We search for the biaxial strain in the (0001) plane at which the volume per atom of YSc2In2N5 (R-3m) reaches 12.65 Å³ within 0.02 Å³, using PBEsol calculations in VASP 6.6.1. The available settings are limited to -0.8, 0, +0.8 and +1.6 %.

A first run at 0 % gives a value of 12.36 Å³. So far the result is too low. From physics, stretching a crystal usually gives it more volume. This points to +0.8 %, and the run gives 12.50 Å³. The last two runs define a straight line that meets the target at about +1.66 %. We therefore calculate at +1.6 %, the nearest option, which gives 12.64 Å³. This satisfies the tolerance, and the search concludes.

The following table collects every run from this section, in the order of execution.

| strain (%) | volume per atom (Å³) |
|---|---|
| 0 | 12.36 |
| 0.8 | 12.50 |
| 1.6 | 12.64 |